To find the share of W replaced by Mo at which the mean nearest-neighbour distance of WTeSe (single layer) comes to 2.5997 Å, give or take 0.0007 Å, I did a series of Stillinger-Weber runs in LAMMPS. I have 0, 33.3, 66.7 and 100 % to choose from when setting up runs, and nothing in between.

First run: 100 %, result 2.6109 Å. The next run uses 33.3 % and gives 2.5993 Å. I chose it because the first run, made at the extreme setting, gave a result that was too high, so only settings on one side were left. This meets the target of 2.5997 Å within the tolerance, and I stopped after two runs. For exactly 2.5997 Å, interpolation between the runs gives about 35.6 %.